To identify which of 11 films with (001) faces reaches an ionisation energy of 7.16 eV within 0.10 eV, the ionisation energy is calculated candidate by candidate with PBE as implemented in VASP 6.6.1. As a starting point, the mean nearest-neighbour distance of each candidate, as determined in earlier calculations, is shown below.

```
candidate       crystal structure                    film  mean nearest-neighbour distance (Å)
SnO2(001)                    Pbcn                  10.6 Å                                2.046
ZnWO4(001)                   P2/c                  10.0 Å                                1.841
CdSnO3(001)                  C2/m                  14.4 Å                                2.083
Zr5S2O8(001)                    –  14 Å, S at the surface                                2.133
Mg2ZnSnO4(001)                  –  9 Å, Sn at the surface                                2.115
Pb3Se2S(001)                 Immm                  19.6 Å                                2.964
Ag2Se(001)             P2_12_12_1                   3.8 Å                                2.585
MgTa2O6(001)             P4_2/mnm                  13.9 Å                                1.937
Mg4ZnO5(001)                 Immm                  22.6 Å                                2.094
TiS2(001)                   Fd-3m                   4.9 Å                                2.299
MgZnO2(001)              I4_1/amd                   4.3 Å                                2.126
```

Earlier results for films with (001) faces show that those with a larger mean nearest-neighbour distance mostly have a lower ionisation energy. This trend was used to guide the choice of candidates.

The first candidate is Mg2ZnSnO4(001), for which an ionisation energy of 4.53 eV is obtained.

The value is too low, and MgTa2O6(001), having a smaller mean nearest-neighbour distance of 1.937 Å, is therefore examined. It gives 7.47 eV.

From a straight line through the last two points, the target is expected near a mean nearest-neighbour distance of 1.956 Å. Among those remaining, SnO2(001) (2.046 Å) is nearest, and its calculation gives 7.29 eV.

This result is too high, so a crystal with a larger mean nearest-neighbour distance is taken next: CdSnO3(001), with a mean nearest-neighbour distance of 2.083 Å. It gives 7.13 eV.

This crystal is therefore the one that was sought, and the search was concluded after four runs.